The question is at which biaxial strain in the (001) plane the in-plane stress of HfCoNiSi2 (I-4m2) reaches -5.4 GPa, within 0.7 GPa. Calculations with PBEsol in GPAW answer it. Each run must use one of the settings -2.4, -1.2, +1.2 and +2.4 %.

Run one is at -2.4 %. It gives -7.0 GPa. The result up to now is too low. The relevant fact is that more stretching needs more tensile stress. This points toward +1.2 %. At +1.2 % the value is 2.9 GPa. The target lies between the results at -2.4 % and +1.2 %. The next run is at -1.2 %, between the two. It gives -3.3 GPa. Between -2.4 % and -1.2 % there is no further setting. Their results enclose the target of -5.4 GPa. Each misses the tolerance. The best available result is -7.0 GPa, from -2.4 %. Interpolating linearly gives about -1.9 % for the target.

All runs described above appear in the following table. They are given in the order of execution.

| strain (%) | in-plane stress (GPa) |
|---|---|
| -2.4 | -7.0 |
| 1.2 | 2.9 |
| -1.2 | -3.3 |